### Search among crystals that contain gallium for a set effective hole mass

Search among 11 crystals that contain gallium for an effective hole mass of 0.364 mₑ, tolerance 0.007 mₑ. Method: LDA in VASP, one candidate per run. Structures were not relaxed in these runs. They had been relaxed earlier with PBE+D3(BJ).

The candidates and their band gap, as found in earlier calculations, are as follows.

```
candidate	structure	band gap (eV)
AlGaIn2TeSe3	Cm	0.462
GaSe	P-6m2	0.544
AlGa9In2Se12	P31m	0.619
AlGaTe2	P3m1	0.314
GaSe	P6_3mc	0.581
Al2Ga9InSe12	P31m	0.774
GaS	P6_3/mmc	1.357
GaInSeS	P-6m2	0.401
GaS	P6_3mc	1.398
Al3GaTeSe3	Cm	0.914
Al3Ga5Se6S2	P3m1	0.882
```

The choice follows a trend seen in earlier results. For crystals that contain gallium, those with a larger band gap mostly have a larger effective hole mass.

We start with AlGaTe2. Result: 0.223 mₑ.

Too low. Next is a crystal with a larger band gap: Al3GaTeSe3, at 0.914 eV. It gives 0.321 mₑ.

Below target. Next candidate: GaS (P6_3/mmc), whose band gap is larger at 1.357 eV. Result: 0.345 mₑ.

Too low, so we look for a larger band gap. GaS (P6_3mc) has 1.398 eV. It gives 0.361 mₑ.

This is the crystal that was looked for. The search ends after four runs.